Sought: one of 11 crystals of space group Cm with a formation energy of -2.82 eV/atom, within 0.10 eV/atom. Candidates are calculated one at a time with MACE-MPA-0 in MACE.

Earlier calculations provide the mean nearest-neighbour distance listed below for each candidate.

```
candidate   mean nearest-neighbour distance (Å)
Ga3InBi4                                 2.7871
VMn3Al2B4                                2.0130
LaLuTaAsO8                               1.9590
Hf2Ta3NbC6                               2.2340
Ti2TaN3                                  2.1506
Sc2AlBiO6                                2.0405
AlGaIn3Sb5                               2.7386
In5Sb2P3                                 2.6370
Mg6ZnCdO8                                1.9964
AlGaBi2                                  2.7693
AlGa4BAs6                                2.3645
```

The choice is guided by earlier results for crystals of space group Cm: a larger mean nearest-neighbour distance usually comes with a higher formation energy.

AlGaIn3Sb5 is calculated first and gives -0.13 eV/atom. The value lies above the target, so LaLuTaAsO8 is chosen for its smaller mean nearest-neighbour distance, 1.9590 Å. It yields -2.86 eV/atom. This is within the tolerance, and the search stops at this crystal after two runs.